# Searching crystals that contain molybdenum for a given band gap

Here is the search for a band gap of 0.983 eV, within 0.020 eV, among 13 crystals that contain molybdenum. Each candidate was calculated in turn with HSE06@PBE in GPAW. The crystal structures were relaxed with r2SCAN+D3(BJ) before these calculations. For guidance I had the mean atomic mass of all candidates already, as in this table.

```
candidate   structure  mean atomic mass (u)
MoSeS           P-3m1                  69.0
Mo4Se7S          P3m1                  80.7
Mo2Se3S          P3m1                  76.8
Mo2TeSe3        P-6m2                  92.7
WMo3Se2S6        Pmm2                  68.5
MoSeS            Pnma                  69.0
MoTeSe          P-6m2                 100.8
MoSe2        P6_3/mmc                  84.6
WMo3S12            P4                  53.5
Mo4SeS7            Cm                  57.3
MoTeS             R3m                  85.2
Mo2TeSe2S        P3m1                  84.9
W3MoTe2Se6         Pm                 114.7
```

Among crystals that contain molybdenum, a higher mean atomic mass has mostly gone with a smaller band gap in earlier results. That steered which candidate I picked next.

First up was MoTeS, with a result of 0.877 eV. With the result too low, Mo2Se3S came next because of its lower mean atomic mass (76.8 u). It gave 1.255 eV. Going by a straight line through the last two results, a mean atomic mass of about 82.8 u should hit the target. That made MoSe2, with 84.6 u, the next choice, and it gave 1.282 eV. For MoSe2 the result went the opposite way from what the mean atomic mass suggested, so the mean atomic mass is not the only factor. Since the result was too high, I moved to a crystal with a higher mean atomic mass, Mo2TeSe2S (84.9 u), and got 0.969 eV. That matches the target of 0.983 eV, so the search among the crystals ended here after four runs.